The aim here is to find the biaxial strain in the (001) plane at which SrCaRu2O6 (I-42m) has a density of 5.856 g/cm³, give or take 0.007 g/cm³, using calculations with PBE in GPAW. Any answer has to come from a short list, since runs are available at -0.5, 0, +0.5 and +1 % and nowhere in between.

The opening run is made at +0.5 % and returns 5.838 g/cm³. So far the value is too low. Since stretching a crystal usually lowers its density, the next setting to try is -0.5 %, which gives 5.911 g/cm³.

Since the results at -0.5 % and +0.5 % bracket the target, we try 0 %, which sits between them, and obtain 5.875 g/cm³. The target of 5.856 g/cm³ falls in the gap between two neighbouring settings, 0 % and +0.5 %, and neither result is within the tolerance. The search therefore stops with +0.5 % as the closest, at 5.838 g/cm³. Drawing a straight line between the two results suggests the target would be met at about +0.26 %.